The strain along a shortest lattice vector under uniaxial stress at which the electron affinity of Bi2S3 (single layer) reaches 5.511 eV, within 0.020 eV, is determined from PBE calculations performed with GPAW 26.7.0. Runs could be performed at 0, +1.5, +3 and +6 % only.

The first run, at 0 %, gives 5.369 eV. The value from the first run at an extreme setting was found to be too low, which left settings on one side only. +1.5 % was taken next and gave 5.442 eV.

A straight line through the last two runs reaches the target at about +2.9 %. The nearest available setting, +3 %, gives 5.521 eV. The tolerance is therefore satisfied, and the search was completed after three runs.